Using UPET 0.3.1 and PET-OMat-S, the change in volume per atom is calculated for candidates from a set of 10 silver-doped crystals, one at a time, until a value within 0.2 % of −1.7 % is found.

Table: distance to the site's neighbours of each candidate, taken from earlier calculations.

| candidate | crystal structure | defect | mean distance to neighbours (Å) |
|---|---|---|---|
| ZrN | rock salt | Ag-doped, cell of 54 atoms | 2.424 |
| Au | fcc | Ag-doped, cell of 27 atoms | 2.931 |
| Al2CoNi | Heusler | Ag-doped, cell of 32 atoms | 2.606 |
| NaMo3S3 | P6_3/m | Ag-doped, cell of 28 atoms | 3.289 |
| MgCdSeS | P3m1 | Ag-doped, cell of 36 atoms | 2.605 |
| Ni3Cu3Sn2 | Pmm2 | Ag-doped, cell of 32 atoms | 2.758 |
| CaNi4O8 | R-3m | Ag-doped, cell of 26 atoms | 2.098 |
| NiSi2 | fluorite | Ag-doped, cell of 24 atoms | 2.500 |
| Al3NiCu | P3m1 | Ag-doped, cell of 30 atoms | 2.672 |
| MgZn2O3 | P3m1 | Ag-doped, cell of 36 atoms | 2.275 |

In earlier results for silver-doped crystals, crystals with a larger distance to the site's neighbours mostly had a smaller change in volume per atom, and this is used to direct the search. Candidate 1: Ag-doped MgZn2O3. Calculated change in volume per atom: 1.7 %. Since the value exceeds the target, the search moves to a larger distance to the site's neighbours. Ag-doped Ni3Cu3Sn2, at 2.758 Å, gives 1.5 %. The value is too high. Ag-doped NaMo3S3, with its larger distance to the site's neighbours of 3.289 Å, is calculated next and yields −2.3 %. Below target. Selecting a smaller distance to the site's neighbours: Ag-doped Au, distance to the site's neighbours 2.931 Å, result 0.0 %. Search terminated without result. From the results so far and the search rule, the sought crystal should have a distance to the site's neighbours between 2.931 Å and 3.289 Å. None of the untried candidates falls in this interval. Closest value obtained: −2.3 %, for Ag-doped NaMo3S3.